The aim is to find, among 10 crystals of space group P6_3mc that contain carbon, a crystal with a band gap of 1.03 eV within 0.07 eV. Candidates are calculated one after another with PBEsol in GPAW 26.7.0. All geometries had been relaxed with PBE prior to the calculations reported here.

Each candidate is listed here with its mean atomic mass, which needs no new calculation.

| candidate | mean atomic mass (u) |
|---|---|
| TaC | 96 |
| HfSiC2 | 58 |
| HfSi2C3 | 45 |
| SiPbC2 | 65 |
| SiSnC2 | 43 |
| Si2GeC3 | 27 |
| GeSiC2 | 31 |
| TaSiC2 | 58 |
| SnC | 65 |
| ZrSi2C3 | 31 |

The choice here is guided by earlier results for crystals of space group P6_3mc that contain carbon: a higher mean atomic mass mostly comes with a smaller band gap. Calculating HfSi2C3 first gives a band gap of 0.89 eV. The result lies below the target. The next candidate therefore has a lower mean atomic mass: GeSiC2, at 31 u, which gives 1.77 eV. A linear estimate from the last two results places the target near a mean atomic mass of 43 u. The closest remaining candidate is SiSnC2 (43 u), which yields 1.03 eV. This crystal meets the target within the tolerance, which ends the search after three runs.